## Ca4BiAs (I4mm): finding the right pressure for a target lattice parameter a

This search looks for the pressure that brings the lattice parameter a of Ca4BiAs (I4mm) to 4.5464 Å (tolerance 0.0050 Å). Calculations use PET-OMAD-S in UPET. The available settings are limited to 0, 0.5, 1, 1.5 and 2 GPa, and the answer must be sought among these.

First run at 0 GPa: 4.6359 Å.

With the value too high and knowing that pressure usually shortens the lattice parameters, we step over to 1 GPa. That run gives 4.5872 Å.

From a straight line through the two latest results, the target should be near 1.84 GPa. At 2 GPa, the closest option, the result is 4.5449 Å.

This falls within the tolerance of the target, and the search ends after three runs.

To keep track, the runs just described are listed here in the order they were made.

| pressure (GPa) | a (Å) |
|---|---|
| 0 | 4.6359 |
| 1 | 4.5872 |
| 2 | 4.5449 |